# Searching crystals of space group P2/m that contain nitrogen for a crystal with a given mean nearest-neighbour distance

We calculate the mean nearest-neighbour distance of 13 crystals of space group P2/m that contain nitrogen one by one with PBEsol in VASP until one reaches 2.218 Å within 0.007 Å. For every candidate, the mean atomic mass is known in advance. The table lists it.

\begin{tabular}{lr}
\hline
candidate & mean atomic mass (u) \\
\hline
YGa5N6 & 43.5 \\
YIn5N6 & 62.3 \\
Ti2NbMoN4 & 42.6 \\
Ga5InN6 & 45.6 \\
Zr5HfN6 & 59.9 \\
YSc4BN6 & 30.3 \\
Zr2HfTiN4 & 58.1 \\
Ta2W2CN & 125.9 \\
YAl5N6 & 25.7 \\
Zr6HfRuN8 & 58.7 \\
YScAl2N4 & 30.5 \\
YSc4GaN6 & 35.2 \\
Zr6CN5 & 52.4 \\
\hline
\end{tabular}

Among crystals of space group P2/m that contain nitrogen, a higher mean atomic mass mostly goes with a larger mean nearest-neighbour distance, according to earlier results. The search uses this to pick candidates.

For YIn5N6, the first candidate, we get 2.312 Å.

Too high. We therefore turn to YSc4GaN6, whose mean atomic mass is lower at 35.2 u, and obtain 2.220 Å.

This crystal meets the criterion, and the search closes.